The task is to find, among 14 films that contain indium, one whose electron affinity is 4.454 eV, within 0.060 eV. Candidates are calculated one after another with r2SCAN in GPAW 26.7.0.

The table below lists the band gap for each candidate, taken from earlier calculations.

```json
[
  {"candidate": "In3SbAsP(100)", "crystal structure": "Imm2", "film": "6.5 Å", "band gap (eV)": 0.42},
  {"candidate": "In2SbAs(11-20)", "crystal structure": "P3m1", "film": "6.7 Å", "band gap (eV)": 0.99},
  {"candidate": "Al2InP3(11-20)", "crystal structure": "P3m1", "film": "6.0 Å", "band gap (eV)": 0.86},
  {"candidate": "Al2InSb3(100)", "crystal structure": "I-4m2", "film": "6.7 Å", "band gap (eV)": 0.29},
  {"candidate": "Na3In2CoO6(010)", "crystal structure": "C2/m", "film": "9.4 Å", "band gap (eV)": 1.07},
  {"candidate": "GaInSb2(11-20)", "crystal structure": "R3m", "film": "9.1 Å", "band gap (eV)": 0.90},
  {"candidate": "LiInSe2(010)", "crystal structure": "Pna2_1", "film": "4.2 Å", "band gap (eV)": 2.68},
  {"candidate": "InI(001)", "crystal structure": "Cmcm", "film": "9.3 Å", "band gap (eV)": 2.07},
  {"candidate": "In3AsP2(11-20)", "crystal structure": "P3m1", "film": "8.4 Å", "band gap (eV)": 1.45},
  {"candidate": "In3AsPN(010)", "crystal structure": "Cm", "film": "4.0 Å", "band gap (eV)": 1.88},
  {"candidate": "In2AsN(100)", "crystal structure": "Pmn2_1", "film": "5.8 Å", "band gap (eV)": 0.87},
  {"candidate": "GaIn2SbAs2(010)", "crystal structure": "Imm2", "film": "19.3 Å", "band gap (eV)": 0.66},
  {"candidate": "Al2In3As3P2(010)", "crystal structure": "Cm", "film": "6.2 Å", "band gap (eV)": 0.87},
  {"candidate": "GaInS3(110)", "crystal structure": "C2/m", "film": "11.0 Å", "band gap (eV)": 0.48}
]
```

Among films that contain indium, a larger band gap has mostly gone with a smaller electron affinity in earlier results, and this guides which candidate we try. We start with Al2InP3(11-20). Its electron affinity comes out as 4.836 eV. The last value is too high. A larger band gap points to In3AsP2(11-20), at 1.45 eV, which gives 3.898 eV. Following a straight line through the last two points, we look for a band gap near 1.10 eV. That leads to Na3In2CoO6(010) (1.07 eV), with a result of 2.976 eV. The result for Na3In2CoO6(010) moved away from the target, against the rule of thumb, so the band gap is not all that counts. The search goes on. Because the result is too low, In2AsN(100) is calculated next. Its band gap of 0.87 eV is smaller, and it yields 4.453 eV. That matches the target within the tolerance. This crystal is the one we were looking for.